This section finds the biaxial strain in the (001) plane at which Mn2CoNi (Pmmm) has a density of 9.01 g/cm³, within 0.03 g/cm³. The runs use PBEsol in GPAW. Runs are available only at -2, -1, 0, +1 and +2 %.

At 0 %, the first run gives 8.88 g/cm³. The result so far is too low. Since stretching a crystal usually lowers its density, the next setting is -1 %. It gives 9.00 g/cm³. That is within the tolerance, so no further run is needed.